AgBr (wurtzite): mean nearest-neighbour distance as a function of thickness of a film with (11-20) faces

A search was made for the thickness of a film with (11-20) faces that brought the mean nearest-neighbour distance of AgBr (wurtzite) to 2.5787 Å, within 0.0020 Å, using calculations with LDA in CP2K 2026.2. Runs were possible only at the following settings: 4.4, 8.7, 13.1 and 17.4 Å.

A first calculation was carried out at 17.4 Å and gave 2.6015 Å.

Because the opening run sat at an extreme of the range and its result exceeded the target, the search continued from the one side left open. Setting 8.7 Å was tried next and yielded 2.5785 Å.

As this was within the tolerance, the search stopped at that point.